## The pressure at which WMoO6 (P4/mmm) reaches the wanted mean nearest-neighbour distance

In this part we want to find the pressure at which the mean nearest-neighbour distance of WMoO6 (P4/mmm) reaches 1.8897 Å, within 0.0010 Å. To answer this we ran calculations with PBEsol in VASP. The calculations could be done at 0, 3, 6 and 12 GPa only.

At 0 GPa, the result is 1.8979 Å. So far the value is too high. We know that pressure usually brings the atoms closer together, so the next step was 6 GPa, which gave 1.8823 Å. The linear estimate from the last two runs is about 3.2 GPa. We used 3 GPa, the nearest available setting, which gives 1.8898 Å. That is within the tolerance, so the search stops here.